We seek, among 11 crystals that contain antimony, a crystal whose minimum direct gap equals 0.741 eV to within 0.100 eV. Each candidate is computed in turn with r2SCAN in the unnamed plane-wave code.

As a starting point, the table below gives the formation energy of each candidate from earlier calculations.

| candidate | formation energy (eV/atom) |
|---|---|
| Sr2Sb2S3O2 (C2/m) | -1.72 |
| Sc2NbSbO8 (Cm) | -2.91 |
| NbGa2SbO8 (Cm) | -2.11 |
| Cd2Sb2O7 (C2/m) | -1.37 |
| GaIn5SbP5 (Pmm2) | -0.33 |
| AlGa2InSb4 (Amm2) | -0.23 |
| Al3Ga3Sb5As (P3m1) | -0.27 |
| GaAlSb2 (R3m) | -0.25 |
| Al6Sb3As2P (P31m) | -0.40 |
| AlSb2AsP2 (P3m1) | -0.07 |
| K2ZnCdSb2 (P-6m2) | -0.49 |

Guided by earlier results for crystals that contain antimony, in which a higher formation energy mostly accompanies a smaller minimum direct gap, the search picks candidates accordingly.

Starting with AlSb2AsP2 yields 0.488 eV. Next is GaAlSb2, whose formation energy of -0.25 eV/atom is lower. Its result is 0.660 eV. With this, the crystal sought is found after two runs.